At which thickness of a film with (11-20) faces does the electron affinity of ZnHgSeS (P3m1) reach 4.039 eV? We allow a tolerance of 0.030 eV and find the answer with r2SCAN+D4 calculations in the unnamed plane-wave code. The atomic positions and cell shapes come from an earlier relaxation with PBEsol. Only the following settings are open to us for calculations: 4, 6.1, 8.1 and 10.1 Å. Any answer must come from one of these.

The search starts at 10.1 Å, where the result is 4.330 eV. With 8.1 Å, the next run gives 4.251 eV. We chose this setting because the first run, made at one end of the range, gave a value that was too high, which leaves only the settings on one side. The last step went the right way but not far enough, so the next run is at 6.1 Å, further on. It gives 4.053 eV. We have reached 4.039 eV within the tolerance, and the search ends here.